Task: find the pressure at which the band gap of Y2TeSe2 (I-4m2) reaches 0.34 eV, within 0.01 eV. Calculations with PBEsol in GPAW 26.7.0 answer this. The answer must come from runs at 0, 2, 4 and 6 GPa, since these are the only settings that can be computed.

At 6 GPa, the result is 0.17 eV. The opening run at the end of the available range fell short of the target. With one side excluded, 2 GPa is tried next. It gives 0.34 eV. The result lies within the tolerance, and no further runs are needed.